Screening crystals of three elements for a specified maximum zone-centre phonon frequency without LO shift

The search covers 14 crystals of three elements, of which one with a maximum zone-centre phonon frequency without LO shift of 346 cm⁻¹, to within 20 cm⁻¹, is required. Each candidate is calculated individually with LDA in SIESTA 5.4.2. The table below lists the mean nearest-neighbour distance of each candidate, taken from earlier calculations.

| candidate | mean nearest-neighbour distance (Å) |
|---|---|
| NaAuSe (P6_3/mmc) | 2.76 |
| Mg2BiBr (R3m) | 2.78 |
| Na2InPb (F-43m) | 3.21 |
| TaSbC2 (R3m) | 2.08 |
| ZrNbN2 (P-6m2) | 2.21 |
| NiSiGe (P6_3/mmc) | 2.49 |
| AlSbP2 (R3m) | 2.42 |
| TaVS5 (I4mm) | 2.20 |
| YAlO3 (R-3c) | 1.94 |
| Zn2BiBr (R3m) | 2.64 |
| SnSeS (P3m1) | 2.65 |
| LiNbO3 (cubic perovskite) | 2.12 |
| YPtSb (half-Heusler) | 2.81 |
| GaInS2 (R3m) | 2.43 |

Among crystals of three elements, a larger mean nearest-neighbour distance has in earlier results mostly gone together with a lower maximum zone-centre phonon frequency without LO shift. The search draws on this tendency. The first calculation, for NaAuSe, gives a maximum zone-centre phonon frequency without LO shift of 179 cm⁻¹. This result is too low, so a crystal with a smaller mean nearest-neighbour distance is taken next: NiSiGe, with a mean nearest-neighbour distance of 2.49 Å. It gives 338 cm⁻¹. This crystal is therefore the one sought, and the search ends.